Selecting from crystals that contain titanium by density

We look among 11 crystals that contain titanium for one with a density of 5.6 g/cm³, within 0.2 g/cm³. The density is calculated for one candidate at a time, with PBE in CP2K.

We already know the mean atomic mass of all candidates. The table shows it.

```
candidate	mean atomic mass (u)
ScTiH4 (R-3m)	16.1
Ti4SiGe3 (Pmm2)	54.7
HfTi3O8 (P2/m)	37.5
ScTi2TlS6 (Pmm2)	53.7
Ti3GeO8 (C2)	28.7
TiVO3 (R3c)	29.4
TiSnO4 (F-43m)	38.4
ZrHfTiN3 (P3m1)	59.9
Ti2Ni2SiGe (P2_1/m)	52.3
CaTi2PbO6 (P4mm)	43.9
Ti3Pd (Cu3Au type)	62.5
```

For crystals that contain titanium, mean atomic mass and density mostly rise together in earlier results. A higher mean atomic mass therefore suggests a higher density.

We start with ScTiH4. It gives 3.3 g/cm³.

Below the target, the search moves to a higher mean atomic mass and takes TiVO3 (29.4 u). This gives 4.7 g/cm³.

A straight line through the last two results puts the target at a mean atomic mass of about 37.9 u. Of the remaining candidates, HfTi3O8 comes nearest, at 37.5 u. It gives 5.6 g/cm³.

The tolerance is met. The search is complete after three runs.